## On the biaxial strain in its plane required for a given band gap of CdSn5O6 (single layer)

This problem asks for the biaxial strain in its plane that brings the band gap of CdSn5O6 (single layer) to 1.510 eV, within 0.010 eV. Each run is an LDA calculation in GPAW. The crystal structures had been relaxed with r2SCAN before these calculations. Calculations can be carried out only at the following settings: -1.6, -0.8, 0, +0.8 and +1.6 %.

A first run is made at 0 %. It gives 1.452 eV.

This value is too low. Since a single run does not show in which direction to move, a second run is made at +1.6 %. It gives 1.585 eV.

The straight line through the two most recent results meets the target at roughly +0.70 %. At +0.8 %, the nearest setting available, the result is 1.512 eV.

The result agrees with the target of 1.510 eV within the tolerance, so the search is complete after three runs.